**Finding the biaxial strain in the (11-20) plane that gives MgO (wurtzite) the wanted band gap**

For MgO (wurtzite), I'm looking for the biaxial strain in the (11-20) plane that gives a band gap of 4.127 eV ± 0.005 eV, using r2SCAN in VASP 6.6.1. The settings we could run are 0, +1, +2 and +3 %. Nothing in between was computed.

Starting point +2 %, result 4.167 eV. Above target. To see which way to go, the next run is at 0 %, with 4.227 eV.

Drawing a straight line through the last two results puts the target near +3.3 %. I ran the nearest setting, +3 %, and got 4.124 eV. That meets the target of 4.127 eV within the tolerance. The search is finished.

Below is the full list of runs, in the order I made them.

```
strain (%)	band gap (eV)
2	4.167
0	4.227
3	4.124
```